Selecting crystals that contain strontium by their formation energy: a worked example

Goal: among 12 crystals that contain strontium, find one whose formation energy is −0.48 eV/atom within 0.10 eV/atom. Method: r2SCAN calculations in VASP, one candidate after another.

The table below lists the volume per atom for each candidate. These values come from earlier calculations.

```
candidate,structure,volume per atom (Å³)
SrS2,I4/mmm,26.7
BaSrMn2O6,P-3m1,13.1
SrNb2C2,P2/m,17.6
SrGa2Te4,Cccm,33.8
Sr7Mg,P-6m2,51.4
SrZrO3,P4mm,14.3
Sr6ZrO8,Fm-3m,17.5
SrHfO3,P4/mbm,13.6
SrLaCuO4,Cmmm,13.2
BaSrTi2O6,R3m,12.5
SrNbTlWO6,F-43m,13.0
SrPH,R3m,21.0
```

Among crystals that contain strontium, a larger volume per atom mostly goes with a higher formation energy, as earlier results show. We use this to choose among the candidates.

The first calculation is for SrZrO3 and gives −3.60 eV/atom. The result is below the target. The next choice is a crystal with a larger volume per atom: SrGa2Te4, at 33.8 Å³. It gives −0.89 eV/atom. The value is short of the target, so a crystal with a larger volume per atom comes next. For Sr7Mg, with 51.4 Å³, the result is 0.05 eV/atom. No crystal was found. To see why the search stops, compare two facts. First, the results so far and the search rule require a volume per atom between 33.8 Å³ and 51.4 Å³. Second, none of the candidates not yet tried lies in that range. The result nearest to the range was −0.89 eV/atom, for SrGa2Te4.